**Finding the biaxial strain in the (110) plane that gives Ti2N (rutile) the mean nearest-neighbour distance we want**

This example shows how to search for the biaxial strain in the (110) plane that brings the mean nearest-neighbour distance of Ti2N (rutile) to 2.087 Å, within 0.001 Å. Each run is a SevenNet-l3i5 calculation in SevenNet. We are limited to a fixed set of settings here, namely -1.2, 0, +1.2 and +2.4 %, so no other values can be chosen.

Starting at −1.2 %, we obtain 2.065 Å. At the moment the value is too low. It helps to recall that stretching a crystal usually moves its atoms apart. Following this, we choose 0 %, and the result is 2.080 Å. We are getting closer, but not yet there. Going further, to +1.2 %, gives 2.084 Å. The last two runs define a straight line, which crosses the target near +2.1 %. The closest setting on offer is +2.4 %. It gives 2.087 Å. This is near enough to 2.087 Å, so we stop after four runs.